Out of 11 crystals that contain silicon, which has a minimum direct gap of 4.791 eV, within 0.100 eV? I computed candidates one after another with optB86b-vdW in VASP 6.6.1. All structures had been relaxed with PBEsol before these runs. The mean atomic mass is already known for each candidate:

```
candidate  structure  mean atomic mass (u)
SiGeSeS3          P1                 45.98
HfSi2GeO8         Pm                 36.27
Si3SnO8          R3m                 27.58
Si5Ge3         P-43m                 44.79
Si2Ge             Cm                 42.93
Si7Ge           Amm2                 33.65
SiGe        wurtzite                 50.36
SiGe7           C2/m                 67.06
Si2Ge3Sn       I-4m2                 65.46
HfSi4GeN8         Pm                 33.97
Mg2SiO4        P-3m1                 20.10
```

Earlier results for crystals that contain silicon show that a higher mean atomic mass mostly goes with a smaller minimum direct gap, which guides the choice here.

The first candidate is SiGeSeS3, with a minimum direct gap of 2.135 eV. As the value fell short of the target, Mg2SiO4, whose mean atomic mass is lower at 20.10 u, was calculated next and gave 4.843 eV. That is the one, so no further candidates need to be checked.